For GaAlN2 (Pca2_1), what thickness of a film with (100) faces gives a mean nearest-neighbour distance of 1.8549 Å within 0.0030 Å? Calculations with PBEsol, done in VASP, will tell us. Runs were not possible at arbitrary settings. We could use 5.4, 8.2, 10.9 and 13.6 Å and no others.

We begin at 13.6 Å and obtain 1.8634 Å. We started at the edge of the range of settings. That result was too high, which left only the settings on one side as candidates. Of these, 8.2 Å came next, with a result of 1.8378 Å. With the target between the values found at 8.2 Å and 13.6 Å, 10.9 Å is a sensible next choice, as it lies between them. It yields 1.8536 Å. This meets the target within the tolerance, and the search stops here. All together, three runs were made.

All runs mentioned so far appear below, listed in the order they were made.

| thickness (Å) | mean nearest-neighbour distance (Å) |
|---|---|
| 13.6 | 1.8634 |
| 8.2 | 1.8378 |
| 10.9 | 1.8536 |